For TaNb3P4 (C2), the strain along [100] under uniaxial stress that gives a mean nearest-neighbour distance of 2.522 Å within 0.002 Å is determined with rev-vdW-DF2, using VASP. No settings other than -1.5, -1, -0.5 and 0 % can be used for runs.

At -0.5 %, a value of 2.535 Å is obtained in the first run. The value obtained so far is too high. Since stretching a crystal usually moves its atoms apart, -1 % was run next, and 2.527 Å was obtained. By linear estimate, the target should be reached at about -1.31 %. The next run is therefore made at -1.5 %, which gives 2.518 Å. Neither -1.5 % nor -1 % gives a result within the tolerance, although the target of 2.522 Å lies between them and no setting exists between the two. The best of them is -1.5 %, at 2.518 Å. A straight line between their results meets 2.522 Å at about -1.28 %.

A complete list of the runs, in the order in which they were carried out, is given below.

| strain (%) | mean nearest-neighbour distance (Å) |
|---|---|
| -0.5 | 2.535 |
| -1 | 2.527 |
| -1.5 | 2.518 |